At which strain along [0001] under uniaxial stress does VTe2 (CdI2 type) reach a volume per atom of 23.897 Å³, within 0.020 Å³? We answer that by running LDA calculations in CP2K 2026.2. Keep in mind that the choices are 0, +1, +2 and +3 %. We can't do a run at any other setting.

The first run, at +3 %, gives 24.170 Å³. So far the result is too high. The physics helps here: stretching a crystal usually gives it more volume. Following that, we pick +1 %, which comes out at 23.886 Å³. This result meets the target within the tolerance, and with two runs made, we're finished. Between the runs, exactly 23.897 Å³ would fall at approximately +1.08 %, by interpolation.